Search for a target minimum direct gap among crystals of three elements

I was looking for one among 11 crystals of three elements with a minimum direct gap of 1.75 eV, to within 0.20 eV. Each candidate was calculated in turn in GPAW using HSE06@PBE. All structures had been relaxed with PBE first, and the calculations here were done on those. Here is the mean atomic mass for each candidate, which was known beforehand.

<table>
<tr><th>candidate</th><th>mean atomic mass (u)</th></tr>
<tr><td>CaHfO3 (cubic perovskite)</td><td>53</td></tr>
<tr><td>GaBiO3 (I4/mcm)</td><td>65</td></tr>
<tr><td>YAsO4 (I4_1/amd)</td><td>38</td></tr>
<tr><td>TaBi3O7 (P-1)</td><td>84</td></tr>
<tr><td>LiAg3Cl4 (C2/m)</td><td>59</td></tr>
<tr><td>Ca2NF (R-3m)</td><td>28</td></tr>
<tr><td>SrZn2As2 (P-3m1)</td><td>74</td></tr>
<tr><td>Mg3ZnO4 (I4/mmm)</td><td>25</td></tr>
<tr><td>MoTe2O9 (Cmmm)</td><td>41</td></tr>
<tr><td>YAl3O6 (R3)</td><td>27</td></tr>
<tr><td>TaAlO4 (P-4m2)</td><td>45</td></tr>
</table>

Earlier results for crystals of three elements showed that those with a higher mean atomic mass mostly had a smaller minimum direct gap, so I used that to guide the choice. The search began with LiAg3Cl4, for which I got 2.95 eV. That was too high, so I took a crystal with a higher mean atomic mass next: SrZn2As2, with a mean atomic mass of 74 u. It gave 0.90 eV. A straight line through the last two results put the target at a mean atomic mass of about 68 u. Of the crystals left, GaBiO3 came nearest (65 u), and it gave 2.72 eV. After three runs, I stopped the search with nothing found. The target was 1.75 eV. The results and the search rule put the wanted mean atomic mass between 65 u and 74 u, and no candidate left untried had a mean atomic mass there. The nearest we got was SrZn2As2, with 0.90 eV.